## Finding the biaxial strain in the (010) plane that gives Zr2HfTiO8 (Pm) a chosen density

I want to find the biaxial strain in the (010) plane at which Zr2HfTiO8 (Pm) has a density of 6.534 g/cm³, within 0.006 g/cm³. For this I use PBE in GPAW. The runs I have available cover -1.5, -1, -0.5 and 0 % and nothing in between.

At 0 % I obtain 6.448 g/cm³. The value so far is too low. Since stretching a crystal usually lowers its density, I move to -0.5 %, which gives 6.490 g/cm³. A linear estimate based on the last two runs points to about -1.02 %. At -1 %, the nearest available setting, the result is 6.533 g/cm³. The result lies within the tolerance of the target, so I am done after three runs.